The target is a minimum optical phonon frequency of 41.25 cm⁻¹ for YCuO2 (P6_3/mmc), within 0.60 cm⁻¹, and the setting to be found is the strain along [0001] under uniaxial stress. All runs use r2SCAN in the unnamed plane-wave code. Only the settings -1.6, -0.8, 0, +0.8 and +1.6 % can be used for the calculations.

We start at 0 %, which gives 38.45 cm⁻¹. This is too low, and one run alone does not show which way to go, so a second run is made at +1.6 %. It gives 43.66 cm⁻¹. From the last two runs, a linear estimate places the target near +0.86 %. The run at +0.8 %, the nearest available setting, gives 41.25 cm⁻¹. That result is close enough to 41.25 cm⁻¹, and the search stops.